Target: Drude plasma energy of 8.51 eV (tolerance 0.20 eV). Candidates: 14 crystals of space group Pmmn. Method: PBEsol, the unnamed code, one candidate per run. Earlier calculations give the following volume per atom for each candidate.

```json
[
  {"candidate": "CuAg", "volume per atom (Å³)": 14.19},
  {"candidate": "RuB2", "volume per atom (Å³)": 8.84},
  {"candidate": "AgAu", "volume per atom (Å³)": 16.83},
  {"candidate": "AlAg", "volume per atom (Å³)": 16.11},
  {"candidate": "AgPt", "volume per atom (Å³)": 15.77},
  {"candidate": "CuIr", "volume per atom (Å³)": 13.01},
  {"candidate": "CuRh", "volume per atom (Å³)": 12.63},
  {"candidate": "CuPt", "volume per atom (Å³)": 13.37},
  {"candidate": "AgPd", "volume per atom (Å³)": 15.55},
  {"candidate": "AlSb", "volume per atom (Å³)": 23.29},
  {"candidate": "OsB2", "volume per atom (Å³)": 9.05},
  {"candidate": "OsC2", "volume per atom (Å³)": 10.75},
  {"candidate": "RuC2", "volume per atom (Å³)": 9.25},
  {"candidate": "AlCu", "volume per atom (Å³)": 13.18}
]
```

For crystals of space group Pmmn, earlier results indicate that the Drude plasma energy is mostly higher where the volume per atom is larger. Candidates are selected accordingly.

First calculated: RuC2, with a Drude plasma energy of 4.53 eV. The result falls short of the target. The next choice, AgAu, has a larger volume per atom of 16.83 Å³ and gives 8.32 eV. This is the crystal being searched for, and the search ends.